We look for the strain along [0001] under uniaxial stress that brings the volume per atom of WN (WC type) to 10.08 Å³, within 0.01 Å³, using HSE06 calculations in the unnamed code. We can compute the crystal only at 0, +1.5, +3 and +4.5 %.

The first run, at 0 %, gives 10.03 Å³. So far the result is too low, and physics points the way: stretching a crystal usually gives it more volume. The search therefore tries +3 % and obtains 10.15 Å³. Drawing a straight line through the two latest points puts the target near +1.3 %. At +1.5 %, the nearest setting we can use, the value is 10.08 Å³. That is within the tolerance, so the search stops here.